Pressure and the isotopically pure lattice thermal conductivity at 300 K of SrCl2 (fluorite)

This part of the data set records a search for the pressure that brings the isotopically pure lattice thermal conductivity at 300 K of SrCl2 (fluorite) to 6.09 W/(m K), to within 0.20 W/(m K), using calculations with PBEsol in VASP. Runs can be carried out at 0, 1.5, 3 and 4.5 GPa and at no other settings.

A first calculation at 0 GPa returns 2.81 W/(m K).
The search began at one end of the settings, where the result turned out too low. Only one direction was left open after that, and the following run, at 3 GPa, gave 5.04 W/(m K).
Drawing a straight line through the two most recent results puts the target at about 4.4 GPa. The closest setting that can be used is 4.5 GPa, which gives 6.11 W/(m K).
The result falls within the tolerance around the target 6.09 W/(m K), which ended the search after three runs.

The runs described above are summarised in the table that follows, listed in the order in which they were run.

| pressure (GPa) | lattice thermal conductivity at 300 K, single isotopes (W/(m K)) |
|---|---|
| 0 | 2.81 |
| 3 | 5.04 |
| 4.5 | 6.11 |